This search looked among 10 crystals that contain aluminium for one with a shear modulus of 68.52 GPa, within 4.00 GPa, calculating one candidate after another with r2SCAN in VASP 6.6.1.

For each candidate the formation energy was known from earlier calculations, as listed in the following table.

<table>
<tr><th>candidate</th><th>formation energy (eV/atom)</th></tr>
<tr><td>YAlO3 (cubic perovskite)</td><td>-3.58</td></tr>
<tr><td>AlCuTe2 (I-42d)</td><td>-0.43</td></tr>
<tr><td>ZrAl2B6 (R-3m)</td><td>-0.28</td></tr>
<tr><td>AlIn2P3 (P3m1)</td><td>-0.47</td></tr>
<tr><td>AlCuO2 (R-3m)</td><td>-2.34</td></tr>
<tr><td>Al2SbAs (P-3m1)</td><td>-0.11</td></tr>
<tr><td>LaAlPbO4 (I4mm)</td><td>-2.87</td></tr>
<tr><td>Al3Pd5 (Cmmm)</td><td>-0.84</td></tr>
<tr><td>AlGa2Cd3As3Se3 (Cm)</td><td>-0.60</td></tr>
<tr><td>Al3GaSb3As (R3m)</td><td>-0.31</td></tr>
</table>

The candidates were ordered using earlier results for crystals that contain aluminium: in those, a higher formation energy mostly meant a lower shear modulus. AlIn2P3 came first and gave a shear modulus of 39.16 GPa. Being too low, the result pointed to a lower formation energy. Al3Pd5 (-0.84 eV/atom) was calculated next and gave 69.47 GPa. That result was within the tolerance, and the search among the crystals ended with this one.